## Matching a wanted Young's modulus within a set of crystals that contain germanium

Which of 13 crystals that contain germanium has a Young's modulus of 263.8 GPa, within 9.0 GPa? We calculate the Young's modulus one candidate at a time with MACE-MPA-0 in MACE. From earlier calculations, the volume per atom of each candidate is already known:

| candidate | structure | volume per atom (Å³) |
|---|---|---|
| WSiGe | Fdd2 | 14.20 |
| Ge4TeS3 | R3m | 25.47 |
| Si2GeSnO8 | C2 | 16.75 |
| PdIr3SiGe3 | Pm | 15.70 |
| TaCoNi3Ge | P3m1 | 12.39 |
| Zn4Si3GeN8 | P1 | 10.93 |
| CoNiSi2Ge2 | R3m | 14.37 |
| ScNbGe2O6 | Amm2 | 14.31 |
| Ge5Sn7 | P3m1 | 30.17 |
| GeSnO4 | Cmmm | 11.13 |
| In2GeSnO7 | Cm | 14.33 |
| Co2PdPtSi2Ge2 | Pm | 14.09 |
| Si6GeSn | R3m | 22.43 |

Earlier results for crystals that contain germanium show that those with a larger volume per atom mostly have a lower Young's modulus. We use this to guide the choice.

The first candidate is Si6GeSn, with a Young's modulus of 98.2 GPa.

That's too low, so next is a crystal with a smaller volume per atom: TaCoNi3Ge, at 12.39 Å³. It gives 165.2 GPa.

The result is below the target, which points to a crystal with a smaller volume per atom. For Zn4Si3GeN8, with a volume per atom of 10.93 Å³, the value obtained is 265.8 GPa.

That matches the target within the tolerance. This crystal is the one we were looking for.